Runs with PBE in VASP are used to find the thickness of a film with (001) faces at which MgF2 (rutile) reaches a mean nearest-neighbour distance of 1.9400 Å. A deviation of up to 0.0020 Å is accepted. Runs are possible only at 6.2, 7.7, 9.3 and 10.8 Å.

First run: at 6.2 Å, the value is 1.9134 Å. The first run at an extreme setting gave a value that was too low. This leaves settings on one side only. We therefore try 7.7 Å. The result is 1.9352 Å. That step helped, but not enough. We go on to 9.3 Å. There the value is 1.9404 Å. This is within the tolerance of the target, 1.9400 Å. The search ends here, after three runs.